# CoSi (CsCl type): adjusting share of Co replaced by Pt to reach a set lattice parameter a

We looked for the share of Co replaced by Pt at which CoSi (CsCl type) has a lattice parameter a of 2.7877 Å, to within 0.0050 Å, using PET-OMat-S in UPET. The possible settings were 0, 6.25, 12.5 and 25 %, and runs were restricted to these.

The search began at 25 %. The result was 2.8764 Å. After the first run at the end of the range gave too high a value, the only settings left were on one side of it. We ran 12.5 % next. The result was 2.8269 Å. From a linear estimate through the last two runs, the target lay at about 2.6 %. We ran the nearest available setting, 0 %, and got 2.7850 Å. The value was within the tolerance, so we stopped after three runs.